Among 15 crystals of three elements, one with a maximum zone-centre phonon frequency without LO shift within 20 cm⁻¹ of 515 cm⁻¹ is sought. Calculations with SevenNet-0 in SevenNet are run for one candidate at a time.

Each candidate's volume per atom comes from earlier calculations and is shown in the following table.

| candidate | structure | volume per atom (Å³) |
|---|---|---|
| CoNiCu | P3m1 | 11.28 |
| ZrHf5N2 | C2 | 17.74 |
| TiMoN | R3m | 11.72 |
| Ti2CrN3 | Immm | 9.31 |
| TaW3N4 | Pmm2 | 10.49 |
| LaLuO3 | I4/mcm | 14.64 |
| MgZnBr4 | Cmmm | 28.80 |
| In2Ni3Bi2 | C2/m | 19.59 |
| ZrPdP2 | P4/nmm | 16.38 |
| Ca2ZnO3 | P-6m2 | 15.14 |
| Zr2Hf3N5 | R-3m | 11.93 |
| K4LiF5 | R-3m | 17.32 |
| PtRhO4 | Cmmm | 11.13 |
| InCuSe2 | P6_3/mmc | 27.21 |
| Hf3MoN4 | P-6m2 | 11.25 |

Within crystals of three elements, earlier results point to a lower maximum zone-centre phonon frequency without LO shift for those with a larger volume per atom, in most cases. This serves as a guide in the search.

1. First in line is ZrPdP2, with a maximum zone-centre phonon frequency without LO shift of 279 cm⁻¹.
2. That is too low, so a crystal with a smaller volume per atom comes next: TaW3N4, with 10.49 Å³. It gives 512 cm⁻¹.

That makes it the crystal sought, and the search stops after two runs.